## Finding a given longitudinal speed of sound among crystals that contain silicon

Which of 11 crystals that contain silicon comes to a longitudinal speed of sound of 6.0 km/s, give or take 0.1 km/s? To find out, SevenNet-0 calculations in SevenNet are run for one candidate at a time.

The table below lists the volume per atom for each candidate, taken from earlier calculations.

| candidate | structure | volume per atom (Å³) |
|---|---|---|
| Mg4SiGeSn2N8 | P1 | 12.88 |
| Hf3Pt2Si3 | Cmcm | 16.93 |
| Mg3Si2Ge2SnN8 | P1 | 12.23 |
| Si5GeSn2 | Cmm2 | 23.89 |
| La2FeMoSi2 | P-4m2 | 21.55 |
| AlRu2Si | P4/mmm | 12.99 |
| YScSiGeO7 | P1 | 13.02 |
| Mg2SiGeO6 | Cm | 10.86 |
| MnSiO3 | R-3 | 9.88 |
| NbSi5C6 | P3m1 | 11.08 |
| CuAgSi4As6 | Cm | 22.01 |

Within crystals that contain silicon, previous results suggest that a larger volume per atom usually comes with a lower longitudinal speed of sound, so the volume per atom serves as a guide.

1. Starting with Mg3Si2Ge2SnN8, the calculation gives 7.1 km/s.
2. Since the result lies above the target, the next candidate should have a larger volume per atom. The crystal Hf3Pt2Si3, with 16.93 Å³, gives 4.1 km/s.
3. A straight line through the last two results puts the target at a volume per atom of about 13.95 Å³. Of the candidates left, YScSiGeO7 comes nearest, at 13.02 Å³, and gives 7.0 km/s.

The search ends here without a match. Taken together, the results so far and the rule that guided the search place the volume per atom of the wanted crystal between 13.02 Å³ and 16.93 Å³, yet none of the untried candidates falls in that range. The closest value found was that of YScSiGeO7, at 7.0 km/s.